# Finding a target density among crystals of space group P4/nmm

Which of 14 crystals of space group P4/nmm has a density of 6.3 g/cm³, within 0.3 g/cm³? To find out, the density is calculated with PBEsol in the unnamed plane-wave code for one candidate at a time.

The table below gives the mean atomic mass of each candidate, which is known beforehand.

| candidate | mean atomic mass (u) |
|---|---|
| TiCuW | 98.42 |
| ZrCoBC | 43.24 |
| BaMgGa | 77.12 |
| CaCu2Sn2 | 80.92 |
| LaAlGe | 79.51 |
| MgAu | 110.64 |
| CrAl | 39.49 |
| TiCuMo | 69.12 |
| LaBiTe2O | 123.82 |
| HfTaC2 | 95.87 |
| BaAl2 | 63.76 |
| MgMnGe | 50.62 |
| YPt2Si2 | 107.05 |
| NbGeSb | 95.77 |

To guide the choice, we rely on earlier results for crystals of space group P4/nmm: in these, a higher mean atomic mass is mostly found together with a higher density. We begin with LaAlGe, whose density comes out at 5.9 g/cm³. Too low. Following the rule of thumb, we move to a higher mean atomic mass and calculate CaCu2Sn2 (80.92 u), which gives 6.5 g/cm³. Since the result falls within the tolerance, the search ends with this crystal.